For ZrW5N6 (P-31m), the question is which strain along [1-100] under uniaxial stress brings the volume per atom to 10.250 Å³, within 0.004 Å³. This is answered by calculations with PET-OMAD-S in UPET. Runs are limited to -1, -0.5, 0, +0.5 and +1 %, and no intermediate settings are available.

Starting at 0 %, we obtain 10.268 Å³. Physically, stretching a crystal usually gives it more volume. As the value so far is too high, the next run was made with -1 %, which yields 10.224 Å³.

A linear estimate from the last two results places the target near -0.41 %. We therefore run at -0.5 %, the closest available setting, and obtain 10.247 Å³. This agrees with the target of 10.250 Å³ within the tolerance, and the search ends after three runs.